Search over biaxial strain in the (11-20) plane for a target band gap in MgZnSn2O6 (R3)

Sought here is the biaxial strain in the (11-20) plane that gives MgZnSn2O6 (R3) a band gap of 1.749 eV within 0.010 eV. The values come from PBE in SIESTA. Runs are possible only at 0, +1, +2 and +3 %.

First run: 0 %, giving 1.825 eV. Too high: that was the outcome of the first run, made at the end of the available range. With the search now confined to one side, +1 % is tried next and gives 1.777 eV.

Drawing a straight line through the last two points puts the target near +1.6 %, so +2 % comes next and gives 1.723 eV. No setting meets the tolerance. The neighbouring settings +1 % and +2 % bracket the target of 1.749 eV, but neither result lies close enough. Closest is +2 %, at 1.723 eV. A straight line between the two results reaches the target at about +1.5 %.